AlP (zinc blende): mean nearest-neighbour distance controlled by thickness of a film with (110) faces

This entry determines the thickness of a film with (110) faces at which the mean nearest-neighbour distance of AlP (zinc blende) reaches 2.3331 Å, within 0.0010 Å, using MACE-MPA-0 calculations in MACE. Of all possible settings, only 5.8, 7.7, 9.7 and 11.6 Å are covered by calculations.

The search begins at 9.7 Å, with a result of 2.3382 Å. Too high, and with only one point the trend is unknown. A run at 5.8 Å gives 2.3227 Å.

With the target bracketed by 5.8 Å and 9.7 Å, a run at 7.7 Å follows and yields 2.3330 Å. That result meets the target of 2.3331 Å within the tolerance, so no further runs are needed.